Which of 10 crystals that contain magnesium has a band gap of 3.815 eV, within 0.100 eV? The band gap is calculated with LAK in VASP 6.6.1, one candidate at a time. Before these calculations, the structures were relaxed with a different method, PBEsol.

For each candidate, the mean atomic mass is available in advance, as shown here.

| candidate | mean atomic mass (u) |
|---|---|
| Mg2SeS (P-4m2) | 40 |
| MgZn4Se2S3 (R3m) | 54 |
| SrMgHfTiO6 (Pmm2) | 43 |
| Mg3Cd4Te6Se (Cm) | 98 |
| MgZn2S3 (Pmn2_1) | 42 |
| Mg3Hg5SeS7 (P3m1) | 86 |
| Mg2Cd6TeSe4S3 (Cm) | 79 |
| Mg3Au (P-6m2) | 67 |
| CaMgAsI (Pmm2) | 67 |
| MgSO4 (Cmcm) | 20 |

Earlier results for crystals that contain magnesium show that those with a higher mean atomic mass mostly have a smaller band gap, and this guides the choice among the candidates. The first candidate is SrMgHfTiO6, whose band gap comes out as 3.362 eV. The result falls short of the target, and the search turns to a lower mean atomic mass. The choice is MgZn2S3, at 42 u, which yields 3.542 eV. Too low, then. Moving to a lower mean atomic mass leads to Mg2SeS (40 u), for which the calculation returns 3.869 eV. This is the crystal the search was meant to find, and it took three runs to reach it.